### Selecting crystals of space group P-6m2 by density

Which of 15 crystals of space group P-6m2 has a density of 2.4 g/cm³, within 0.3 g/cm³? The density is calculated with PBE in the unnamed plane-wave code, one candidate at a time. The mean atomic mass of each candidate is known in advance:

```
candidate  mean atomic mass (u)
Pt                          195
CdBr3                        88
Be3Te4                       77
CsTaS2                       94
NbMo2S6                      53
Sn2TeO3                      69
Al4Ni                        33
Ru5Mo                       100
KHfO2                        62
Co2Sn                        79
Mg2Ge2N                      42
TiSn2Te3                    111
V                            51
Sc2SiF2                      31
Si                           28
```

The search draws on a trend seen earlier for crystals of space group P-6m2: a higher mean atomic mass mostly comes with a higher density.

For Pt, the first candidate, the density comes out at 20.6 g/cm³. That is too high, so a crystal with a lower mean atomic mass comes next: Si, with a mean atomic mass of 28 u. It gives 2.5 g/cm³. This value matches the target of 2.4 g/cm³ within the tolerance, so the search ends with this crystal.